Setting the uniaxial stress of CsSnBr3 (cubic perovskite) through the choice of strain along [110] under uniaxial stress

Task: find the strain along [110] under uniaxial stress at which CsSnBr3 (cubic perovskite) has a uniaxial stress of 0.15 GPa ± 0.03 GPa, using PET-OMat-S in UPET. Calculations are limited to the settings -2, -1, +1 and +2 %.

Starting point: −1 %, giving −0.16 GPa. So far the result is too low, and more stretching needs more tensile stress. The search therefore moves to +1 % and obtains 0.16 GPa. That meets the target 0.15 GPa within the tolerance. Search complete after two runs. By interpolation, the setting for exactly 0.15 GPa is about +0.94 %.